At which biaxial strain in the (0001) plane does the density of ZnCd5Se3S3 (P3m1) come to 4.87 g/cm³, within 0.01 g/cm³? Calculations with PET-OMat-S, run in UPET, are used to answer this. Runs can be performed at the following settings only: -1, -0.5, 0, +0.5 and +1 %.

At 0 %, the first result is 4.93 g/cm³. The value so far is too high. Since stretching a crystal usually lowers its density, +1 % was run next. It gave 4.87 g/cm³. This result lies within the tolerance, so no further runs are needed. Total: two runs.